**Minimum direct gap of GaSe (P-6m2) as a function of strain along [11-20] under uniaxial stress**

Which strain along [11-20] under uniaxial stress gives GaSe (P-6m2) a minimum direct gap of 0.90 eV, within 0.02 eV? This is found by calculation, with PBE+D3(BJ) in GPAW. The available settings are -1.2, 0, +1.2 and +2.4 %, and no others.

The search begins at 0 %, which gives 0.79 eV. The value is below the target. With only one run the direction is unclear, so +1.2 % is tried next, giving 0.68 eV. The last two runs, joined by a straight line, point to about -1.2 %. The run is made at -1.2 %, the nearest setting, and gives 0.89 eV. This lies close enough to the target of 0.90 eV, and the search stops after three runs.

Each run is listed below in the order it was done.

| strain (%) | minimum direct gap (eV) |
|---|---|
| 0 | 0.79 |
| 1.2 | 0.68 |
| -1.2 | 0.89 |